# Pt2SnS6 (P-31m): solving for the biaxial strain in the (0001) plane at a wanted density

The aim is the biaxial strain in the (0001) plane at which Pt2SnS6 (P-31m) has a density of 6.507 g/cm³ (tolerance 0.006 g/cm³). Runs were done with SevenNet-l3i5+D3(BJ) in SevenNet 0.13.0. The setting can only take the values -2, -1, 0, +1 and +2 %.

The initial calculation at 0 % gives 6.563 g/cm³. The last value is too high, and stretching a crystal usually lowers its density. The next setting is therefore +2 %, with a result of 6.494 g/cm³. The target lies between the results at 0 % and +2 %, so next is +1 %: 6.524 g/cm³. Neither +1 % nor +2 % gets within the tolerance, although the two are neighbours and their results enclose 6.507 g/cm³. Closest: +2 % (6.494 g/cm³). If the value varied linearly between them, the target would be reached at about +1.6 %.